**Selection by Young's modulus among crystals that contain tantalum**

Of 15 crystals that contain tantalum, the one whose Young's modulus equals 200.83 GPa to within 10.00 GPa is to be identified. Calculations are done singly, with PET-MAD-S 1.6 using UPET 0.3.1.

From previous calculations, the following values of the formation energy are known for the candidates.

```
candidate     structure  formation energy (eV/atom)
Ta2SiSnC4          P3m1                      0.1951
TaSi5Ge4C2           Pm                      0.2629
TaNb3P4              C2                     -1.0838
TaVRe2             P2/m                     -0.2521
Ti3Ta3Al2C4       P-3m1                     -0.8286
TaNb3As3P            P1                     -0.8239
Ta2VCN2            Amm2                     -0.9798
ZrTaW2Si8          C222                     -0.3030
Ta8C5              R-3m                     -0.7170
Sc2TaVAl2As2         Pm                     -0.4619
TaNb             P4/mmm                     -0.0006
TaW                Imma                     -0.0842
Ta2NbRu4W          P4mm                     -0.1902
TaNb7            I4/mmm                     -0.0029
TiTaMoSi6            P2                     -0.4683
```

For crystals that contain tantalum, previous results indicate that the Young's modulus is mostly lower when the formation energy is higher. This is used to order the candidates. For TaNb3As3P, the first candidate, the calculation gave 229.75 GPa. The value lies above the target. The next calculation was for Ta8C5, which has a higher formation energy (-0.7170 eV/atom), and the result was 326.09 GPa. Against expectation, Ta8C5 gave a result further from the target. The formation energy does not account for everything, and the search goes on. As the value is too high, the search moved to a higher formation energy, choosing TaVRe2 (-0.2521 eV/atom). The calculation gave 194.93 GPa. This identifies the crystal in question, and no further candidates were examined.